# Screening crystals of space group P-6m2 for a target volume per atom

Which crystal should we pick? The candidates are 15 crystals of space group P-6m2. The goal is a volume per atom of 24.37 Å³, within 0.70 Å³. We compute the volume per atom of each candidate separately, with PBE in VASP 6.6.1.

The mean atomic mass needs no new calculation. Here are the known values for all candidates.

| candidate | mean atomic mass (u) |
|---|---|
| AlGaIn2O6 | 42 |
| RuBC | 41 |
| Sc2ZnPbO6 | 46 |
| CdFe6Sb4 | 85 |
| MgSc2PbO6 | 42 |
| V4ZnPbC2 | 63 |
| Ag3I2Br | 110 |
| HfNbMoC | 95 |
| Ga2InCuO4 | 48 |
| LaAuO2 | 92 |
| In2SbAs3 | 96 |
| Ca4Cd4As3PCl4 | 63 |
| La4P2Se3 | 95 |
| Co3Ag5Ru2 | 92 |
| TiAu | 122 |

Among crystals of space group P-6m2, a higher mean atomic mass mostly goes with a larger volume per atom. This guides our choice. First up: MgSc2PbO6. We get a volume per atom of 12.90 Å³. With the result below the target, the search moved to CdFe6Sb4, whose mean atomic mass is higher at 85 u, and obtained 17.87 Å³. Since the value is too low, a crystal with a higher mean atomic mass is chosen next. This is Ag3I2Br, with 110 u, and it gives 28.37 Å³. A linear estimate from the last two results points to a mean atomic mass near 100 u. The closest remaining candidate is In2SbAs3, with 96 u. Its result is 24.64 Å³. So this is the crystal that matches the target of 24.37 Å³. The search ends.